## Biaxial strain in the (001) plane and the in-plane stress of NaCl (rock salt)

This part of the data set records a search for the biaxial strain in the (001) plane that brings the in-plane stress of NaCl (rock salt) to −0.90 GPa, to within 0.20 GPa, using calculations with PBEsol in GPAW. Runs can be carried out at -2.4, -1.2, +1.2 and +2.4 % and at no other settings.

Starting at +1.2 %, the value obtained is 0.71 GPa. The value so far was too high, and since more stretching needs more tensile stress, the search moved to −2.4 %, which gave −1.84 GPa.

Drawing a straight line through the two most recent results puts the target at about −1.1 %. The closest setting that can be used is −1.2 %, which gives −0.84 GPa. The run at −1.2 % gives −0.84 GPa, which meets the target of −0.90 GPa. In all, three runs were needed.